Goal: find among 14 yttrium-doped crystals one with a substitution energy of 0.689 eV within 0.100 eV. Candidates are calculated one after another using MACE-MPA-0 in MACE 0.3.16. Known changes in volume per atom from earlier calculations, listed by candidate:

```
candidate  crystal structure                                                               defect  change in volume (%)
ZrHfO4                 P-4m2                                            Y-doped, cell of 24 atoms                   3.4
Hf3TiO8                P-43m                                            Y-doped, cell of 48 atoms                   1.7
MgZn2O3                   Cm                                            Y-doped, cell of 36 atoms                   3.2
SrHfP2                  R-3m                                            Y-doped, cell of 28 atoms                  -1.7
Sc4C3                  I-43d                                            Y-doped, cell of 56 atoms                   0.8
HfO2                P4_2/nmc  Y-doped, +0.75% biaxial strain in the (001) plane, cell of 24 atoms                   1.4
ZrTiMoSi6                 P2                                            Y-doped, cell of 36 atoms                   1.2
LuPO4               I4_1/amd                                            Y-doped, cell of 36 atoms                   1.0
La4Bi3                 I-43d                                            Y-doped, cell of 28 atoms                  -0.9
ScNi2            cubic Laves                                            Y-doped, cell of 24 atoms                   1.6
BaSi2                 P6/mmm                                            Y-doped, cell of 36 atoms                  -2.3
Li                       bcc                                            Y-doped, cell of 54 atoms                   1.0
SrTiO3                I4/mcm                                            Y-doped, cell of 40 atoms                   3.8
Sc3Al2N5                C2/m                                            Y-doped, cell of 30 atoms                   2.0
```

Among yttrium-doped crystals, a larger change in volume per atom mostly goes with a higher substitution energy. This is known from earlier results. The search uses it to pick candidates.

Starting candidate: Y-doped La4Bi3, with 0.346 eV. Too low. So the next pick has a larger change in volume per atom. Y-doped Sc4C3, with 0.8 %, gives 0.610 eV. The target was 0.689 eV. This crystal meets it. No further candidates are needed.